The question here is which of 8 crystals that contain tungsten has a band gap of 4.1 eV, within 0.1 eV. The band gap is calculated with AM05 in VASP, one candidate at a time. The structures used here are not relaxed with the same method. They were relaxed earlier with r2SCAN. For all candidates the mean atomic mass is already known. It is listed here.

| candidate | structure | mean atomic mass (u) |
|---|---|---|
| WSnO5 | C2 | 54.6 |
| W2MoO9 | Cmmm | 50.6 |
| NbCrW2N4 | P3m1 | 71.1 |
| CaWO4 | I4_1/a | 48.0 |
| WO3 | P4/ncc | 58.0 |
| TiTaW6 | Pmmm | 166.5 |
| HfWO4 | Pmmm | 71.1 |
| TiWSiC | R3m | 68.0 |

For crystals that contain tungsten, earlier results suggest that a higher mean atomic mass usually comes with a smaller band gap, and the search follows this. Starting with W2MoO9, we obtain 0.2 eV. Too low. Moving to a lower mean atomic mass, the search takes CaWO4, at 48.0 u, which returns 4.0 eV. So this is the crystal that was looked for, and no further candidates need to be checked.